Matching a target effective hole mass within a set of crystals of three elements

We calculate the effective hole mass of 12 crystals of three elements one by one with PBEsol in VASP 6.6.1 until one reaches 2.039 mₑ within 0.090 mₑ.

The table below collects the band gap of every candidate from earlier calculations.

| candidate | band gap (eV) |
|---|---|
| LiAuO (Cmme) | 1.142 |
| Rb4HCl3 (Imma) | 3.311 |
| CsRbO2 (Imm2) | 1.752 |
| Na2CdSe2 (Ibam) | 1.264 |
| MgWO4 (I4_1/amd) | 4.364 |
| Ge5Te3S2 (Cm) | 0.417 |
| InBN2 (P-4m2) | 0.771 |
| BaTiO3 (C222_1) | 1.980 |
| HfSn3O6 (P4/mmm) | 1.756 |
| CaPbS2 (R-3m) | 1.608 |
| SrPbSe2 (R-3m) | 1.366 |
| LaY3O6 (R3) | 4.159 |

Earlier results establish a rule that holds for crystals of three elements: the band gap and the effective hole mass mostly rise together. This rule steers the search. We calculate SrPbSe2 first and obtain 0.317 mₑ. The result is too low. A larger band gap points to Rb4HCl3, with 3.311 eV, and the calculation gives 2.485 mₑ. We continue with BaTiO3, whose band gap is smaller at 1.980 eV, because the last result is too high. This yields 2.094 mₑ. BaTiO3 meets the target with 2.094 mₑ, after three runs.